### Screening of crystals of space group P4/mmm for a target linear thermal expansion coefficient at 300 K

It was to be determined which of 13 crystals of space group P4/mmm has a linear thermal expansion coefficient at 300 K of 29.8 ×10⁻⁶/K within 0.9 ×10⁻⁶/K. Candidates were calculated one after the other using VASP at the PBEsol level. Values of Debye temperature from earlier calculations are collected below for all candidates.

```
candidate,elastic Debye temperature (K)
HfNbC2,642.97
RbCu4S3,271.28
Sc2SbP,378.68
TaW2Mo,364.48
ZrHf3N4,544.44
Cd3SnSe4,239.32
NbAlIr2,422.14
Al2NiRu,558.23
ZrHfC2,607.95
ScHfN2,664.07
La2PTe,267.30
LaYS2,337.67
NaSn,233.67
```

The selection is guided by earlier results for crystals of space group P4/mmm, in which a higher Debye temperature mostly went with a smaller linear thermal expansion coefficient at 300 K.

Sc2SbP was calculated first, yielding a linear thermal expansion coefficient at 300 K of 12.9 ×10⁻⁶/K. The value falls short of the target. Accordingly, NaSn, whose Debye temperature is lower at 233.67 K, was calculated next and yielded 30.1 ×10⁻⁶/K. This crystal is therefore the one that was sought, and the search is ended.